The goal was to identify which of 16 crystals that contain aluminium has a Fermi velocity of 11.26 ×10⁵ m/s to within 0.30 ×10⁵ m/s. For this purpose, the Fermi velocity was calculated with revPBE in SIESTA, one candidate after another.

The candidates and their volume per atom, taken from earlier calculations, are summarised in the following table.

```
candidate	volume per atom (Å³)
Al2Ru (P-3m1)	15.184
Al2Mo (I4/mmm)	15.591
TiAlCoNi (Pmmm)	12.894
AlMoN2 (P-3m1)	9.457
Al2Pt (P4/mmm)	18.101
Al2Rh (P4/mmm)	17.292
AlCo (CsCl type)	11.798
Al3Ga (C2/m)	16.907
AlCu (R-3m)	13.999
LiAl (P4/mmm)	16.089
Al2Ru (P4/mmm)	17.282
TiAlCoPt (Pmmm)	14.421
Al2Au (antifluorite)	18.982
AlNiCu2 (F-43m)	12.402
TiAlCoIr (Pmmm)	13.805
Al2NiRh (P4/mmm)	13.002
```

The choice of candidates was guided by earlier results for crystals that contain aluminium, in which a larger volume per atom mostly goes together with a higher Fermi velocity. The first candidate, Al2Ru (P4/mmm), gives a Fermi velocity of 8.19 ×10⁵ m/s. The value falls short of the target, and we therefore selected Al2Au, whose volume per atom of 18.982 Å³ is larger. Its calculation gives 11.22 ×10⁵ m/s. The crystal thus meets the target of 11.26 ×10⁵ m/s within the tolerance and is the one the search was aimed at.